Selection by density of states near the Fermi level among crystals that contain tin

Calculations with PBE in GPAW 26.7.0 are used to identify, among 14 crystals that contain tin, a crystal with a density of states near the Fermi level of 0.517 states/eV per atom, within 0.030 states/eV per atom. Candidates are taken one at a time. These calculations used structures relaxed in advance with LDA. The following table gives the known mean atomic mass of every candidate.

| candidate | structure | mean atomic mass (u) |
|---|---|---|
| Mn2Al2SnPb | P4mm | 82 |
| Si2Sn | I4_1/amd | 58 |
| Mn3Mo3Sn2 | Pm | 86 |
| CdSnN2 | R3m | 65 |
| Si3Sn3C2 | P3m1 | 58 |
| Nb3V3Sn2 | R32 | 84 |
| Ta3Ag3Sn2 | P4mm | 138 |
| GeSn2C | R3m | 81 |
| SiSn2C | R3m | 69 |
| CoNiSn4 | R-3m | 99 |
| NbSnPb2O6 | P4/mmm | 72 |
| Si3GeSnC3 | P3m1 | 39 |
| Zr3Ag3Sn2 | P4mm | 104 |
| Zn2SnTeSe2 | I4/mmm | 89 |

Among crystals that contain tin, earlier calculations indicate that those with a higher mean atomic mass generally also have a higher density of states near the Fermi level, and the selection was made on this basis. The first candidate is Zr3Ag3Sn2, with a calculated density of states near the Fermi level of 0.406 states/eV per atom. The result lies below the target, so Ta3Ag3Sn2, whose mean atomic mass is higher at 138 u, is calculated next. It yields 0.537 states/eV per atom. As the result lies within the tolerance, the search ended with this crystal.